Goal: among 11 crystals of three elements, find one whose effective hole mass is 1.45 mₑ within 0.05 mₑ. Calculations use PBE+D3(BJ) in CP2K 2026.2, one crystal at a time. The structures were relaxed beforehand with PBE. Earlier calculations provide the following values of minimum direct gap for the candidates.

\begin{tabular}{lrr}
\hline
candidate & structure & minimum direct gap (eV) \\
\hline
B4SbP3 & P-43m & 0.953 \\
Al4Ga3As7 & R3m & 0.751 \\
Al5BP6 & Cm & 1.218 \\
Si5PbN8 & I-4 & 2.385 \\
AlCuS2 & I-42d & 1.504 \\
Li6MgO4 & P6\_3mc & 4.232 \\
Al3In2As5 & C2 & 0.828 \\
SrMg2P2 & P-3m1 & 2.130 \\
Al2In3P5 & R3m & 1.158 \\
CaIn2Se4 & I-42m & 1.088 \\
K6ZnTe4 & P6\_3mc & 1.588 \\
\hline
\end{tabular}

For crystals of three elements, those with a larger minimum direct gap mostly have a larger effective hole mass. We use this to choose the next candidate.

The first candidate is Si5PbN8. Its effective hole mass comes out as 1.30 mₑ.

Below target. Li6MgO4 has a larger minimum direct gap, 4.232 eV, and gives 1.48 mₑ.

This crystal is the one we were looking for.